The maximum atomic spin moment of MnNiP (P-62m) as a function of biaxial strain in the (10-10) plane

At which biaxial strain in the (10-10) plane does the maximum atomic spin moment of MnNiP (P-62m) come to 2.577 μB, within 0.009 μB? We answer this with LDA calculations in CP2K. All structures used here were relaxed beforehand with PBEsol. Calculations are available only at 0, +0.8, +1.6 and +2.4 %.

We begin at 0 %, which gives 2.506 μB. Starting from an extreme setting, the first run fell short of the target. With one side of the range excluded, +1.6 % was chosen next and gave 2.595 μB. The runs at 0 % and +1.6 % enclose the target. We therefore choose +0.8 %, between them, which gives 2.551 μB. The target of 2.577 μB lies between the results for +0.8 % and +1.6 %, which are neighbouring settings, but neither is within the tolerance. The closer one is +1.6 %, with 2.595 μB. Linear interpolation between the two reaches the target at about +1.27 %.